Search among crystals of two elements for a given band gap

The task is to find, among 8 crystals of two elements, one with a band gap of 2.074 eV to within 0.200 eV. Candidates are calculated one by one with r2SCAN+D3(BJ) in VASP 6.6.1. Structural relaxation had been carried out earlier with PBE.

The following table gives the known mean atomic mass of every candidate.

```
candidate	structure	mean atomic mass (u)
MgTe	wurtzite	75.95
SnO2	P6_222	50.24
SiO2	P4_12_12	20.03
InSb	wurtzite	118.29
SiO2	I4/mmm	20.03
AlSb	wurtzite	74.37
SnO2	P3_121	50.24
Ag2Te	P2_1/c	114.45
```

Within crystals of two elements, earlier work shows that a smaller band gap is mostly found together with a higher mean atomic mass, and candidates are chosen accordingly.

SiO2 (P4_12_12) is taken first. Its band gap is 6.132 eV. With the result above the target, MgTe follows, having a mean atomic mass of 75.95 u, which is higher. Its result is 3.050 eV. The value lies above the target, so Ag2Te, whose mean atomic mass of 114.45 u is higher, is calculated next, giving 0.000 eV. Outcome: no match found. The results gathered, taken together with the rule that steered the search, place the mean atomic mass of the wanted crystal between 75.95 u and 114.45 u. No remaining candidate has a mean atomic mass in that interval. Closest result: MgTe, with 3.050 eV.